For Al6Ni2CuPt3 (Cmmm), we look for the biaxial strain in the (001) plane that gives a volume per atom of 13.342 Å³, to within 0.004 Å³. Each run is an r2SCAN calculation in VASP 6.6.1. We can carry out runs at -2.25, -1.5, -0.75 and 0 % and at no other settings.

Starting at 0 %, we find 13.369 Å³. So far the value is too high. Physics gives a clear hint here: stretching a crystal usually gives it more volume. Following that hint, we move to −1.5 % and obtain 13.333 Å³.

With the target between the values at −1.5 % and 0 %, the next setting is −0.75 %. There we find 13.344 Å³. This meets the tolerance, and no further runs are needed.